The task is to find the biaxial strain in the (0001) plane at which Zr2Rh3Mo (R-3m) has a mean nearest-neighbour distance of 2.6988 Å, to within 0.0020 Å. The calculations use PET-OMat-S in UPET. Only the settings -3, -1.5, 0, +1.5 and +3 % are available for runs.

At -1.5 %, the first calculation yields 2.7117 Å. This is too high, and one run does not show which way to go. A second run at +1.5 % gives 2.6879 Å. The last two runs define a line that meets the target near +0.1 %. Running at 0 %, the nearest setting, gives 2.6986 Å. The result lies within the tolerance, and the target of 2.6988 Å is met after three runs.